We look among 10 elemental crystals for a c-axis Drude plasma energy of 4.2 eV, within 0.3 eV. The c-axis Drude plasma energy is computed for a single candidate at a time, using PBEsol in the unnamed code.

For each candidate, the Fermi velocity comes from earlier calculations. They are listed here.

```
candidate,mean Fermi velocity (×10⁵ m/s)
Y (P6_3/mmc),2.58
In (hcp),13.35
Pt (R-3m),3.49
Os (hcp),7.99
Ag (P6_3/mmc),13.63
Rh (hcp),4.16
Sc (R-3m),2.05
Al (I4_1/amd),13.80
Sn (hcp),12.97
Rh (P6_3/mmc),4.21
```

Among elemental crystals, a higher Fermi velocity mostly goes with a higher c-axis Drude plasma energy, according to earlier results. The search uses this to pick the next candidate. We start with Rh (P6_3/mmc). The result is 8.4 eV. The result is above the target. We turn to a crystal with a lower Fermi velocity: Y, at 2.58 ×10⁵ m/s. Its result is 4.0 eV. This is the crystal the search was looking for.